Screening crystals of space group P4/mmm for elastic constant C44

The aim is a crystal among 13 crystals of space group P4/mmm whose elastic constant C44 is 212 GPa, within 7 GPa. The elastic constant C44 is obtained with LDA in GPAW 26.7.0 for one candidate after another. Earlier calculations provide the volume per atom of all candidates. They are listed here.

<table>
<tr><th>candidate</th><th>volume per atom (Å³)</th></tr>
<tr><td>CuIr</td><td>12.578</td></tr>
<tr><td>ZrHfGe2</td><td>19.071</td></tr>
<tr><td>ScAlN2</td><td>9.652</td></tr>
<tr><td>Ca2ZrPbO6</td><td>13.687</td></tr>
<tr><td>Mg3ZnSe4</td><td>19.133</td></tr>
<tr><td>NiCu2Hg</td><td>12.721</td></tr>
<tr><td>Ba2ZrPbO6</td><td>14.605</td></tr>
<tr><td>Al2CoRu</td><td>12.021</td></tr>
<tr><td>VIr</td><td>13.156</td></tr>
<tr><td>CsPbBr2Cl</td><td>36.901</td></tr>
<tr><td>TiTaC2</td><td>10.258</td></tr>
<tr><td>Al2CuRh</td><td>12.761</td></tr>
<tr><td>Hg2Pd</td><td>20.900</td></tr>
</table>

For crystals of space group P4/mmm, earlier results link the volume per atom to the elastic constant C44: where the volume per atom is larger, the elastic constant C44 is mostly lower. The choice of candidates follows this.

First, Al2CuRh is calculated: 112 GPa.

The target lies above this value, so ScAlN2, at a smaller volume per atom of 9.652 Å³, is calculated next: 210 GPa.

The search ends with this crystal, which meets the target of 212 GPa after two runs.